At which pressure does AlH3 (R-3c) have a lattice parameter c of 11.685 Å? We accept a deviation of 0.009 Å. The calculations use r2SCAN in VASP 6.6.1. You can run the calculation at 0, 1.5, 3 and 4.5 GPa, but at no other setting.

Run 1 is at 0 GPa. We get 11.742 Å. With 3 GPa we get 11.625 Å. We chose this setting because the last value was too high and pressure usually shortens the lattice parameters. A straight line through the last two runs reaches the target at about 1.5 GPa. The nearest available setting is 1.5 GPa. It gives 11.680 Å. This is within the tolerance, so the search ends.